## The transverse strain of SiO2 (P6_422) as the strain along [11-20] under uniaxial stress is varied

Using PET-OMAD-S in UPET, we searched for the strain along [11-20] under uniaxial stress at which SiO2 (P6_422) has a transverse strain of -0.159 %, within 0.030 %. Only -1, -0.5, +0.5 and +1 % are available as settings for the runs.

Starting at +1 %, we obtain -0.327 %.

The current result is too low. Because a crystal that is stretched in one direction usually shrinks across it, the search moved to -0.5 %, which gave 0.158 %.

A straight line through the last two runs points to about +0.48 %. The run at +0.5 %, the nearest setting, gives -0.162 %.

The search stops here, since the result matches -0.159 % within the tolerance.

The table below lists all runs in the order in which they were made.

```
strain (%)  transverse strain (%)
1                          -0.327
-0.5                        0.158
0.5                        -0.162
```